Using VASP 6.6.1 with LDA, a series of runs for TaNO (P2_1/c) was made to locate the strain along [100] under uniaxial stress that gives a band gap of 1.85 eV to within 0.01 eV. Runs are restricted to -0.75, 0, +0.75 and +1.5 %.

The search begins at 0 %, where the result is 1.80 eV. A second run at −0.75 % is needed, since the first value lies below the target and says nothing about the direction. It returns 1.75 eV. Joining the last two runs by a straight line gives an estimate of about +0.75 %, and the closest setting that can be used, +0.75 %, gives 1.84 eV. The result meets the target of 1.85 eV within the tolerance, which ends the search.